Target: a band gap of 3.182 eV, within 0.200 eV. Candidates: 15 crystals of space group C2. Method: LDA in VASP, one candidate per run. Structural relaxation was done in advance, with PBEsol.

The candidates and their known mean atomic masses:

```
candidate    mean atomic mass (u)
HfNiSi2Ge2                     73
LaScSi2O7                      32
CO2                            15
LiNb2AgN3F3                    40
SiO2                           20
YScSi2O7                       27
Sc2BiSbS4                      69
ZnSi2SnO7                      32
GeO2                           35
Hf3GeO8                        61
RhRu                          102
Hf2CO6                         52
TiWSi2Ge2                      72
Ti2CO6                         23
LaYTa2O8                       60
```

Earlier results for crystals of space group C2 show that those with a higher mean atomic mass mostly have a smaller band gap. This guides the choice of candidates.

The search starts with SiO2, which gives 5.540 eV. The value is too high. The candidate LiNb2AgN3F3 has a higher mean atomic mass, 40 u, and its result is 1.149 eV. The result falls short of the target. Next comes Ti2CO6, whose mean atomic mass is lower at 23 u. Result: 3.163 eV. This crystal is the one sought, and the search stops after three runs.